Among 9 crystals of three elements, one is sought with a band gap of 0.9 eV, within 0.1 eV. Since each band gap must be calculated with WC in GPAW, the candidates are taken one by one. Before the present calculations, all structures were relaxed with PBEsol.

For all candidates, the mean atomic mass is known in advance:

| candidate | structure | mean atomic mass (u) |
|---|---|---|
| Sn4Te3S | Pm | 111 |
| Cu4PbP10 | R3m | 51 |
| YHfFe4 | F-43m | 82 |
| Ni2SiGe | Pmm2 | 55 |
| AlInO3 | R32 | 38 |
| BiVO4 | I4_1/a | 54 |
| Zr2N2O | I4/mmm | 45 |
| CuAgAu2 | Heusler | 141 |
| Fe2Co3Pt | P-3m1 | 81 |

Since earlier results for crystals of three elements show that a higher mean atomic mass mostly comes with a smaller band gap, the candidates are chosen with this in mind.

The search opens with Ni2SiGe. Its band gap is 0.0 eV. Too low. We move to a lower mean atomic mass and take AlInO3, whose mean atomic mass is 38 u. The result is 2.5 eV. From the last two results, a linear estimate places the target near a mean atomic mass of 49 u. Cu4PbP10, with 51 u, is the nearest candidate left and gives 0.3 eV. The last two results indicate, by a linear estimate, a mean atomic mass of roughly 47 u. Among those left, Zr2N2O with 45 u is nearest, and its result is 1.6 eV. After four runs, the search ends without a match. The results so far, together with the rule that guided the search, place the wanted crystal at a mean atomic mass between 45 u and 51 u, yet none of the remaining candidates falls within that interval. The closest result was obtained for Cu4PbP10, at 0.3 eV.